### Picking out a crystal of wanted effective electron mass from crystals of space group I-4

Target: an effective electron mass of 2.397 mₑ, within 0.100 mₑ, from a pool of 17 crystals of space group I-4. Each run covers one candidate, using PBE in GPAW. The structures had been relaxed beforehand with PBEsol. From earlier calculations, the band gap of every candidate is already known:

```
candidate   band gap (eV)
AlGaCu2Se4          0.546
Ga4InAs5            0.342
ZrHfTiGeO8          3.167
SiPbS4              0.859
HfSnSe4             0.846
ZrSnSe4             0.804
ScHf2TaO8           3.765
Ga4InAs4P           0.598
LiLaTe2O8           2.203
CsZnPS4             2.616
HfGe2SnO8           2.506
HfSi4GeN8           2.551
Ga2HgSe4            1.060
ScGaCu2Se4          1.026
Si4PbC5             1.934
TiSnSe4             0.470
Zr2HfTiO8           3.419
```

Guiding the search is a trend seen earlier in crystals of space group I-4, whose members with a larger band gap mostly show a larger effective electron mass.

First up is SiPbS4: 0.602 mₑ. With the result too low, we turn to Zr2HfTiO8, which has a larger band gap (3.419 eV). Result: 2.808 mₑ. A linear estimate based on the last two results gives a band gap of about 2.942 eV. Of the remaining crystals, ZrHfTiGeO8 is closest at 3.167 eV, and its result is 2.426 mₑ. The search is therefore over: this crystal meets 2.397 mₑ.